This section traces a search for the biaxial strain in the (001) plane at which the mean nearest-neighbour distance of Ti2NiPtSi4 (Pm) equals 2.3783 Å, within 0.0005 Å, based on LDA calculations performed in VASP. No settings other than -1, -0.5, 0, +0.5 and +1 % were considered in the runs.

The search opens with a run at 0 %, which gives 2.3754 Å. The current value is too low, and the physics offers a clear guide here: stretching a crystal usually moves its atoms apart. Following this, the search turns to +0.5 %, where the value is 2.3781 Å. The value falls within the tolerance, and the search stops here, having used two runs.